A minimum direct gap of 2.482 eV, within 0.100 eV, is wanted from one of 11 crystals that contain germanium. Calculations with r2SCAN in VASP 6.6.1 test the candidates one after another. The structures were relaxed beforehand with PBEsol.

The candidates and their known mean atomic mass are as follows.

\begin{tabular}{lr}
\hline
candidate & mean atomic mass (u) \\
\hline
NbGe2SbO6 (Amm2) & 45.6 \\
HfGe2SnO8 (I-4) & 47.5 \\
ZrZn2GeO6 (R3) & 39.1 \\
ZnGeN2 (R-3m) & 41.5 \\
ZrSiGeN4 (Pm) & 35.4 \\
Zr2TiGeO8 (C222) & 35.9 \\
Hf2SiGeO8 (P2/m) & 48.8 \\
SiGeO4 (P321) & 27.5 \\
Ge3P2N2 (P2\_1/m) & 44.0 \\
TiGeO4 (P-42\_1m) & 30.7 \\
ZrSi5Ge6 (P3m1) & 55.6 \\
\hline
\end{tabular}

Among crystals that contain germanium, those with a higher mean atomic mass mostly have a smaller minimum direct gap, according to earlier results. The search follows this.

We start with ZrZn2GeO6, which gives 3.870 eV. This lies above the target. We move to a higher mean atomic mass and pick Hf2SiGeO8 (48.8 u). It gives 2.406 eV. This is the crystal we looked for.